We are given 10 crystals that contain oxygen and wish to find one whose effective electron mass lies within 0.040 mₑ of 0.340 mₑ. The effective electron mass is computed for a single candidate at a time, with vdW-DF-C09 in SIESTA 5.4.2. Before these calculations were made, each structure was relaxed using PBEsol.

Earlier calculations have provided the band gap for every candidate. These are collected in the following table.

| candidate | band gap (eV) |
|---|---|
| YTaGe2O8 (I-4) | 3.33 |
| La2ScInO6 (P2_1/c) | 4.25 |
| BaSn2PbO6 (P4/mmm) | 0.84 |
| Sr2ZrSnO6 (P4/m) | 3.15 |
| LuTa4AgO12 (P-1) | 2.35 |
| ZrHfTiGeO8 (Pm) | 1.83 |
| SnPbO3 (cubic perovskite) | 1.06 |
| CdPbSb4O12 (P-31m) | 1.76 |
| AlBiO3 (R3c) | 2.78 |
| Sr2ZrPbO6 (P4/m) | 1.32 |

We are guided by earlier results for crystals that contain oxygen: within this group, a larger band gap mostly goes with a larger effective electron mass.

The search opens with YTaGe2O8, which gives 1.148 mₑ. To bring the value down, we move to Sr2ZrPbO6, whose band gap of 1.32 eV is smaller. Its result is 0.317 mₑ. This crystal is therefore the one we wanted, found after two runs.